Target: maximum zone-centre phonon frequency without LO shift equal to 392.4 cm⁻¹ within 7.0 cm⁻¹, among 13 crystals of space group I-4m2 that contain arsenic. Method PET-MAD-S 1.6, code UPET 0.3.1, one candidate per run. The table lists the candidates and their mean atomic mass, which is known in advance.

```
candidate,mean atomic mass (u)
RbMg2AsS,48
AlGa4As5,68
GaSb2As2P,82
Al3Ga2As4P,55
Al2GaSb2As,74
Al2InSb2As,81
RbCd2AsS,83
Al2GaSbAs2,66
Al3Ga2As5,60
Al2GaBiAs2,80
GeAs2Te2S2,77
Al3SbAs2,59
GaIn2SbAs2,95
```

In crystals of space group I-4m2 that contain arsenic, the mean atomic mass and maximum zone-centre phonon frequency without LO shift have mostly moved in opposite directions in earlier results: a higher mean atomic mass, a lower maximum zone-centre phonon frequency without LO shift. That is used to pick the next candidate.

1. The calculated maximum zone-centre phonon frequency without LO shift of Al3Ga2As4P, the first candidate, is 432.0 cm⁻¹.
2. Too high, so next a crystal with a higher mean atomic mass: Al3Ga2As5 (60 u), which gives 393.3 cm⁻¹.

That is close enough to 392.4 cm⁻¹ to be within the tolerance, so this crystal is the one sought.